**SiC (P6_3mc): biaxial strain in the (11-20) plane required for a given density**

The biaxial strain in the (11-20) plane at which the density of SiC (P6_3mc) equals 3.158 g/cm³, to within 0.008 g/cm³, is found by calculations in GPAW 26.7.0 with PBEsol. Only the following settings are available for calculation: -1.6, -0.8, 0, +0.8 and +1.6 %.

First run: +1.6 %, result 3.120 g/cm³. The current result is too low. It is known that stretching a crystal usually lowers its density. The search therefore moves to +0.8 %, which yields 3.162 g/cm³. The tolerance is met, so no further run is needed.